This part of the work searches over strain along [111] under uniaxial stress for BeS (zinc blende) until its mean nearest-neighbour distance matches 2.1028 Å to within 0.0010 Å, using PBEsol calculations in GPAW. Only -3, -1.5, 0, +1.5 and +3 % are open to us as settings for the runs.

We started at 0 % and got 2.1004 Å. Our current value is too low, and stretching a crystal usually moves its atoms apart. That tells us which side to search, so the next setting was +1.5 %, giving 2.1030 Å. This is close enough to the target of 2.1028 Å, and we stop after two runs.